Using spline MEAM in LAMMPS, we look for the pressure that brings the density of Si (diamond) to 2.364 g/cm³, within 0.009 g/cm³. The set of allowed settings is limited to 0, 1.5, 3, 4.5 and 6 GPa.

A first calculation at 0 GPa yields 2.329 g/cm³. We know that pressure raises the density. With the current value too low, this points to 1.5 GPa as the next setting, which gives 2.370 g/cm³. This is within the tolerance, so the search ends after two runs.